A search was made for the pressure at which the volume per atom of CdF2 (fluorite) equals 12.642 Å³ to within 0.060 Å³, using PBEsol as implemented in VASP. Only the settings 0, 3, 6, 9 and 12 GPa can be examined, as the runs are restricted to these values.

The value obtained at 0 GPa, the starting point, is 13.094 Å³.

Because pressure lowers the volume per atom, a result that is too high points to the side of the range where 3 GPa lies, and the run at that setting gave 12.762 Å³.

Continuing in the same direction, the calculation at 6 GPa gives 12.473 Å³.

The search thus closes without a match. The results at 3 GPa and 6 GPa lie on either side of the target of 12.642 Å³, with 3 GPa the nearer at 12.762 Å³, but neither is within the tolerance. Joining the two results by a straight line puts the target at approximately 4.2 GPa.